**Sc3AlInN5 (Imm2): setting the density by way of the share of Sc replaced by Y**

The question here is at which share of Sc replaced by Y the density of Sc3AlInN5 (Imm2) reaches 5.5 g/cm³, within 0.1 g/cm³, and we answer it with r2SCAN calculations in VASP. What we have to work with is a fixed set of settings, namely 0, 33.3, 66.7 and 100 %.

First we try 100 %. That gives 6.0 g/cm³. The first run lay at the limit of the available settings, and its value is too high. Of the settings left, 33.3 % is taken next. The result is 5.5 g/cm³. This lands close enough to 5.5 g/cm³, so we are done after two runs.